Sought is the share of Al replaced by In at which Al2S3 (R-3c) has a band gap of 1.7 eV, within 0.1 eV. Calculations with HSE06@PBE in GPAW 26.7.0 are used. The crystal structures were relaxed with PBEsol before these calculations. Runs are restricted to 0, 25, 50, 75 and 100 %, and no other settings can be used.

At 100 %, a value of 1.4 eV is obtained. With the end of the range already tried and found too low, the remaining settings all lay on one side. Of these, 50 % was chosen next. It gave 2.6 eV. The target lies between the results at 50 % and 100 %, so 75 % is tried next. It gives 1.9 eV. The target of 1.7 eV is bracketed by the adjacent settings 75 % and 100 %, neither of which is close enough. The best available result is therefore 1.9 eV, from 75 %. A straight line between the two results reaches 1.7 eV at approximately 85 %.

Listed below are all of the runs mentioned, in the order in which they were performed.

| share replaced (%) | band gap (eV) |
|---|---|
| 100 | 1.4 |
| 50 | 2.6 |
| 75 | 1.9 |